The density of SrSnO3 (I4/mcm) was to be brought to 6.15 g/cm³, within 0.04 g/cm³, by choice of the share of Sn replaced by Zr. The runs used PBE in VASP. Runs were possible only at the following settings: 0, 25, 50, 75 and 100 %.

The search began at 75 %, which gave 5.51 g/cm³. The value was too low. With only one run, the direction was unknown, so a second run followed at 50 %, giving 5.71 g/cm³. The right way, but not far enough: a run at 0 %, further along, gave 6.14 g/cm³. The value lay within the tolerance, which ended the search.

Each run described above appears below, in the order in which it was made.

```json
[
  {"share replaced (%)": 75, "density (g/cm³)": 5.51},
  {"share replaced (%)": 50, "density (g/cm³)": 5.71},
  {"share replaced (%)": 0, "density (g/cm³)": 6.14}
]
```